### Search over biaxial strain in the (100) plane for a prescribed mean nearest-neighbour distance of GaInAsP (Pm)

The biaxial strain in the (100) plane is varied until the mean nearest-neighbour distance of GaInAsP (Pm) equals 2.4259 Å to within 0.0010 Å. Each run is a calculation with PBEsol in VASP 6.6.1. Runs can be carried out at -1.2, 0, +1.2 and +2.4 % only.

A first calculation is carried out at +1.2 %. It gives 2.4350 Å.

With the value too high, the relation that stretching a crystal usually moves its atoms apart determines the side on which to continue. The run at 0 % returns 2.4263 Å. This value agrees with the target of 2.4259 Å within the tolerance, so no further run is required.